Picking out one of the crystals that contain arsenic by its transverse speed of sound

Which of these 10 crystals that contain arsenic has a transverse speed of sound of 2.794 km/s, within 0.050 km/s? We find out by calculating transverse speed of sound for one candidate after another with GFN1-xTB in tblite. The table below collects the volume per atom of the candidates, as found in earlier calculations.

| candidate | volume per atom (Å³) |
|---|---|
| B5SbAs2P2 (Imm2) | 13.2 |
| Ga2In2AsP3 (Cmm2) | 24.2 |
| GaInAsP (Pmm2) | 24.6 |
| AlGa3SbAs2P (Cm) | 24.1 |
| AlGa2In3As3P3 (P31m) | 24.1 |
| Al5InAsP5 (R3) | 22.2 |
| AlGa3In2AsP5 (P1) | 23.3 |
| Al5AsP3N (Imm2) | 19.5 |
| GaIn4As2P3 (R3m) | 26.0 |
| Al6SbAsP4 (Cm) | 21.8 |

Earlier results for crystals that contain arsenic show that those with a larger volume per atom mostly have a lower transverse speed of sound. We can use that to guide the choice.

Starting with Al5AsP3N, the result is 3.576 km/s. Since the result is above the target, we pick Al5InAsP5 with its larger volume per atom of 22.2 Å³. That gives 3.277 km/s. The value being too high, the search turns to AlGa3SbAs2P, which has a larger volume per atom (24.1 Å³). Its calculated value is 2.410 km/s. Fitting a straight line through the last two results, we'd want a volume per atom of roughly 23.3 Å³. AlGa3In2AsP5 comes closest among the rest at 23.3 Å³. It gives 2.820 km/s. This crystal fits, and the search ends after four runs.